We search 10 crystals of three elements for a band gap of 3.9 eV, within 0.2 eV, calculating one candidate at a time with PBEsol in CP2K. The geometry comes from another method: we relax each crystal structure with r2SCAN before computing anything else.

We already know the mean atomic mass of every candidate, so we list it here:

```
candidate,mean atomic mass (u)
Ca2SF2 (P-3m1),30.0
Cs2TeI6 (Fm-3m),128.3
HfSi3O8 (P2/m),32.6
LuAgSe2 (P2_12_12_1),110.2
La2AsN (P4/mmm),91.7
LuScO3 (R32),53.6
ZrTa2C3 (P2_1/m),81.5
InAuSb2 (P3m1),138.8
Cu2GeTe3 (Imm2),97.1
La2AsN (Fd-3m),91.7
```

Earlier results for crystals of three elements show that those with a higher mean atomic mass mostly have a smaller band gap. We use that to pick which candidate to try.

We start with LuScO3, and its band gap comes out at 4.2 eV. That is too high, so we pick a crystal with a higher mean atomic mass: La2AsN (P4/mmm), at 91.7 u, which gives 0.0 eV. That lands too low. We choose ZrTa2C3, which has a lower mean atomic mass of 81.5 u, and get 0.0 eV. Here the search comes up empty. The rule and the data so far tell us to look for a mean atomic mass between 53.6 u and 81.5 u. We go through the remaining candidates, and none of them lies there. Of all the results, the value for LuScO3, 4.2 eV, comes nearest.